GaInTeSe (single layer): finding the biaxial strain in its plane that gives the wanted band gap

This entry records a search over biaxial strain in its plane for GaInTeSe (single layer). The target is a band gap of 0.27 eV, within 0.01 eV, and each run is an LDA calculation in Quantum ESPRESSO. The crystal structures were relaxed beforehand with PBEsol, not with the method used here. The available runs cover -1.2, 0, +1.2 and +2.4 % and nothing in between.

Starting at +1.2 %, I obtain 0.40 eV. That is too high, and one run does not tell me which way to go, so I try +2.4 % next. It gives 0.50 eV. A straight line through the last two runs reaches the target at about -0.4 %. The nearest setting available is 0 %, which gives 0.32 eV. By a linear estimate from the last two runs, the target lies near -0.7 %. I run the closest available setting, -1.2 %, and get 0.25 eV. No available setting hits the target of 0.27 eV within the tolerance. It lies between the results of -1.2 % and 0 %, which are next to each other. Of these two, -1.2 % comes closest, giving 0.25 eV. By a straight line between them, the target would be reached at about -0.9 %.